# Finding the pressure that gives ZnCdSe2 (P3m1) the wanted lattice parameter c

We look for the pressure that brings the lattice parameter c of ZnCdSe2 (P3m1) to 6.766 Å, to within 0.008 Å, calculating with PET-MAD-S 1.6 in UPET 0.3.1. Only the settings 0, 2, 4 and 6 GPa were available for the calculations.

Our first run is at 0 GPa, and it comes out at 6.877 Å.
The value so far is too high. Since pressure usually shortens the lattice parameters, the next setting should lie on the side that corrects this, so we try 4 GPa, which gives 6.767 Å.
With this result inside the tolerance, we can stop the search.